At what thickness of a film with (0001) faces does Hf (hcp) reach a density of states near the Fermi level of 1.274 states/eV per atom, within 0.040 states/eV per atom? To find out, I run calculations with r2SCAN in GPAW 26.7.0. Runs are possible only at the following settings: 7.5, 10, 12.5 and 15 Å.

I start at 7.5 Å, which gives 1.739 states/eV per atom. The starting point was the extreme setting, and the value it produced was too high. Because no setting lies further out, the remaining candidates are all on one side. Running 12.5 Å gives 1.111 states/eV per atom.

The results at 7.5 Å and 12.5 Å bracket the target. A run at 10 Å, between the two, gives 1.247 states/eV per atom. The result is within the tolerance, so no further runs are needed. The search took three runs in total.